**Which of the crystals that contain molybdenum had the formation energy we wanted**

Here the task was to find, among 14 crystals that contain molybdenum, a crystal with a formation energy of −2.06 eV/atom (tolerance 0.08 eV/atom). We worked through them one by one with PBE calculations in CP2K. From earlier calculations we already had the mean nearest-neighbour distance of each candidate, listed below.

| candidate | structure | mean nearest-neighbour distance (Å) |
|---|---|---|
| TaWMoP3 | R3 | 2.4825 |
| ReMo2 | Fmmm | 2.7192 |
| Sr3TiMoO8 | R3m | 1.9550 |
| Mo2C | Pbcn | 2.1007 |
| AlCuMo2Se8 | P2 | 2.4718 |
| Ti2RuMo | P2/m | 2.6130 |
| ZrNbMo2N4 | Cmmm | 2.2015 |
| Ti2NbMoSi8 | C222 | 2.5335 |
| Mo2N | R-3m | 2.1556 |
| Ta2VMoC4 | C2/m | 2.1612 |
| Cr3MoN2 | Imm2 | 1.9673 |
| WMoO6 | C2/m | 1.9059 |
| PtMo3 | Pm-3n | 2.5843 |
| WMoO6 | P4/n | 1.8155 |

For crystals that contain molybdenum, earlier results suggested that when the mean nearest-neighbour distance was larger, the formation energy was mostly higher too. That steered the choice.

The search began with TaWMoP3, at −0.69 eV/atom.

The value was too high. Next came Cr3MoN2, a crystal with a smaller mean nearest-neighbour distance (1.9673 Å), and it gave −0.31 eV/atom.

Cr3MoN2 broke the rule of thumb and moved away from the target, so more than mean nearest-neighbour distance was at play. The search went on. To bring the value down, the next pick had a smaller mean nearest-neighbour distance. It was WMoO6 (C2/m), whose mean nearest-neighbour distance was 1.9059 Å, and the result was −2.01 eV/atom.

So this crystal was the one, and the search ended.